At which strain along [110] under uniaxial stress does the uniaxial stress of AlSb (zinc blende) come to -0.536 GPa, within a tolerance of 0.080 GPa? To answer this, a series of PET-OMAD-S calculations was run in UPET. Calculations are available only at -1.5, -0.75, +0.75 and +1.5 %, so the answer can be given only in terms of these settings.

Starting at -1.5 %, the first run returns -0.749 GPa.

The value obtained so far is too low, and since more stretching needs more tensile stress, the next run was placed at +0.75 %, which gave 0.428 GPa.

From a straight line through the last two results, the target should be reached at about -1.09 %, and the run at the nearest available setting, -0.75 %, yields -0.356 GPa.

Since the target of -0.536 GPa falls between the results at -1.5 % and -0.75 %, two adjacent settings, and neither is within the tolerance, the search concludes without a match. The nearer of the two is -0.75 %, which gave -0.356 GPa, and a linear interpolation suggests that the target would be reached near -1.09 %.